We searched for the strain along [0001] under uniaxial stress that brought the mean nearest-neighbour distance of Al5W (P6_322) to 2.7477 Å, within 0.0020 Å, using r2SCAN calculations in VASP. Runs could be carried out only at -0.8, 0, +0.8 and +1.6 %.

The first run, at 0 %, gave 2.7356 Å. The result was too low, and it is known that stretching a crystal usually moves its atoms apart. The search therefore moved to +0.8 %, which gave 2.7485 Å. This was close enough to the target, and we stopped the search at that point.